Aim of this series: the biaxial strain in the (110) plane giving CsSnBr3 (cubic perovskite) a volume per atom of 39.04 Å³ within 0.04 Å³, found from runs with PBEsol in GPAW 26.7.0. We could run the calculations at -1, -0.5, 0, +0.5 and +1 %, and at no other settings.

Started at 0 %. Result: 38.61 Å³. Since the value was too low and stretching a crystal usually gives it more volume, the setting was moved to +0.5 %. That run gave 38.81 Å³. A linear estimate placed the target at about +1.07 %. The run was made at +1 % instead, as the nearest possible setting, and gave 39.02 Å³. The search ended here, since the result was inside the tolerance. Total: three runs.